Tuning the strain normal to the plane of NaLiTaNbO6 (R3) by biaxial strain in the (11-20) plane

Target: a strain normal to the plane of -0.705 % for NaLiTaNbO6 (R3), within 0.200 %. Calculations with revPBE in SIESTA 5.4.2 search over biaxial strain in the (11-20) plane. The search is limited to runs at -3, -1.5, +1.5 and +3 %.

At +3 %, the result is -1.226 %. So far the result is too low, and a crystal that is stretched in a plane usually gets thinner across it. The search therefore moves to +1.5 %: -0.737 %. The result lies within tolerance, and the search is complete after two runs.